**Finding the biaxial strain in the (001) plane that sets the volume per atom of MnFeNi3Pt3 (P-4m2)**

This search looks for the biaxial strain in the (001) plane at which MnFeNi3Pt3 (P-4m2) has a volume per atom of 12.672 Å³, within 0.030 Å³. Each run uses r2SCAN in VASP. Runs are available only at -3, -1.5, 0, +1.5 and +3 %.

Starting at +3 %, the calculation gives 13.379 Å³.

The last result was too high. The next setting was chosen on the side indicated by a known effect. That effect is that stretching a crystal usually gives it more volume. With +1.5 %, the value is 13.225 Å³.

A straight line through the last two runs reaches the target at about −3.9 %. The nearest available setting is −3 %. It gives 12.687 Å³.

No further runs are needed. The tolerance is met.